Here are 12 crystals of the NiAs type. We want one whose lattice parameter a comes to 4.1249 Å, within 0.0300 Å. Candidates are calculated one after another with AM05 in SIESTA.

The following table lists the known mean atomic mass of each candidate:

```
candidate  mean atomic mass (u)
CoAs                         67
InN                          64
TiTe                         88
PbSe                        143
CdSe                         96
PbS                         120
NbTe                        110
NiSb                         90
NiP                          45
MnBi                        132
AlSb                         74
MgTe                         76
```

In earlier results for crystals of the NiAs type, those with a higher mean atomic mass mostly had a larger lattice parameter a. This rule shapes which candidate comes next.

Starting with MgTe, we get 4.2197 Å. This is above the target. A candidate with a lower mean atomic mass should help, and CoAs has one, at 67 u. Its result is 3.5250 Å. A linear estimate from the last two results points to a mean atomic mass near 75 u. The closest remaining candidate is AlSb, with 74 u. Its result is 4.1229 Å. This crystal is the one the search was looking for.